Which of the crystals that contain aluminium has the wanted formation energy

Among 12 crystals that contain aluminium, we look for one with a formation energy of −2.9023 eV/atom ± 0.0300 eV/atom. Candidates are calculated one by one with PBE in SIESTA. Table: mean nearest-neighbour distance for each candidate, from earlier calculations.

| candidate | structure | mean nearest-neighbour distance (Å) |
|---|---|---|
| Al3In2As3P2 | R3m | 2.4877 |
| TiTaAl2 | Pmmm | 2.8252 |
| AlCuAgPt | F-43m | 2.6989 |
| ScAlGaInN4 | Pm | 1.9840 |
| Al2GaIn2Sb5 | C2 | 2.7405 |
| TiAl8Au3 | C222 | 2.7263 |
| Al4As3P | Amm2 | 2.4468 |
| Al7Ni | P-6m2 | 2.7030 |
| Al3InNi2Cu2 | I4mm | 2.5372 |
| TaAlO4 | I-4m2 | 1.9555 |
| Al3Ni5 | Cmmm | 2.4490 |
| LaAl3Ag2 | P6/mmm | 2.8305 |

Earlier results for crystals that contain aluminium show that those with a larger mean nearest-neighbour distance mostly have a higher formation energy. This guides the choice.

1. The search starts with Al7Ni, which gives −0.0896 eV/atom.
2. The result is above the target. A smaller mean nearest-neighbour distance is needed, so TaAlO4 (1.9555 Å) comes next and gives −2.8879 eV/atom.

That is the crystal we were looking for, found after two runs.